### Locating a prescribed Young's modulus among crystals that contain hafnium

A search was undertaken among 9 crystals that contain hafnium for a Young's modulus of 343.46 GPa, within 9.00 GPa. Candidates are treated individually, with PET-OMat-S in UPET. Earlier calculations give the following values of the formation energy for the candidates.

| candidate | structure | formation energy (eV/atom) |
|---|---|---|
| HfAlAu | half-Heusler | -0.53 |
| HfTa2NbN4 | Pmm2 | -1.28 |
| Hf4TlSn2 | Cmmm | 0.01 |
| HfSnS4 | I4_1/a | -0.83 |
| HfCr2N3 | I4/mmm | -0.89 |
| Hf4TiNbN6 | P3m1 | -1.66 |
| HfCoPdSi2 | Cmme | -0.70 |
| HfFe2 | cubic Laves | -0.32 |
| Hf2VNiSi4 | Pm | -0.41 |

Earlier results for crystals that contain hafnium show that those with a higher formation energy mostly have a lower Young's modulus, and this guides the choice of candidates. The search started from Hf4TlSn2, for which the calculated Young's modulus is 132.02 GPa. As the value is too low, the search moved to a lower formation energy, taking HfSnS4 (-0.83 eV/atom). The outcome was 64.96 GPa. Contrary to the guiding tendency, HfSnS4 led away from the target, which suggests that factors other than formation energy play a part. Further candidates are examined below. Since the value falls short of the target, the next candidate was chosen with a lower formation energy. This is Hf4TiNbN6, at -1.66 eV/atom, and the result was 348.85 GPa. This crystal meets the requirement, and the search is accordingly closed.